To find the biaxial strain in the (001) plane giving Sn (I4_1/amd) a maximum zone-centre phonon frequency without LO shift of 118.11 cm⁻¹ (tolerance 1.00 cm⁻¹), a series of PBEsol calculations was run in VASP 6.6.1. Settings other than -2, -1, 0, +1 and +2 % cannot be run.

The search starts at 0 %, with a result of 131.43 cm⁻¹. The result exceeds the target. A second run at -2 %, needed to establish the direction, yields 146.55 cm⁻¹. The linear estimate is +1.8 %. The next run is therefore at +2 %, and it gives 118.28 cm⁻¹. This is within the tolerance, and the search ends.